NbN (WC type): vary biaxial strain in the (10-10) plane until the maximum zone-centre phonon frequency without LO shift is 567.0 cm⁻¹ (tolerance 3.0 cm⁻¹). Calculated with PET-OMat-S using UPET 0.3.1. Runs are available only at -2.4, -1.6, -0.8 and 0 %.

At 0 %: 531.2 cm⁻¹. Result of the first run is below the target. That run already sat at the limit of the range, so the search can only move one way. -0.8 % gives 547.9 cm⁻¹.

A line through the last two results gives about -1.71 %. Nearest setting is -1.6 %, result 565.5 cm⁻¹. At -1.6 %: 565.5 cm⁻¹. Meets 567.0 cm⁻¹. Search closed after three runs.